Aim of these runs: find the pressure at which the volume per atom of Ge4SnTe5 (I4/mmm) comes to 25.5 Å³ within 0.2 Å³. Method: PET-OMat-S, program: UPET 0.3.1. I can only run the calculations at 0, 2, 4 and 6 GPa.

I start at 0 GPa, which gives 28.4 Å³. The value so far is too high. Since pressure lowers the volume per atom, I moved to 2 GPa, which gives 27.1 Å³.

A straight line through the last two runs reaches the target at about 4.5 GPa. The nearest available setting is 4 GPa, which gives 26.1 Å³. Taking the last two points as a straight line puts the target at roughly 5.2 GPa, so I go to 6 GPa, the nearest setting. It gives 25.4 Å³. That is inside the tolerance, and I need no further runs.